Among 10 crystals of the NiAs type that contain germanium, one with a density of 5.781 g/cm³ to within 0.200 g/cm³ is sought. Each candidate in turn is calculated with PBE in GPAW 26.7.0.

For all candidates, the mean atomic mass is known beforehand. It is listed below.

| candidate | mean atomic mass (u) |
|---|---|
| PtGe | 133.9 |
| SiGe | 50.4 |
| GeSb | 97.2 |
| ZrGe | 81.9 |
| TiGe | 60.2 |
| HfGe | 125.6 |
| GeSn | 95.7 |
| PdGe | 89.5 |
| GeTe | 100.1 |
| GaGe | 71.2 |

Earlier results for crystals of the NiAs type that contain germanium show that those with a higher mean atomic mass mostly have a higher density. This relation guides the choice among the candidates.

First, PtGe is calculated. Its density comes out as 12.623 g/cm³.

To bring the value down, a crystal with a lower mean atomic mass is needed. SiGe, with 50.4 u, gives 4.540 g/cm³.

A straight line through the last two results suggests a mean atomic mass near 63.2 u. TiGe, at 60.2 u, is the nearest remaining candidate and yields 5.538 g/cm³.

By a linear estimate, a mean atomic mass of about 62.6 u should meet the target. Among the remaining crystals, GaGe lies nearest with 71.2 u. Its result is 5.792 g/cm³.

The result agrees with 5.781 g/cm³ within the tolerance, which identifies this crystal as the one sought.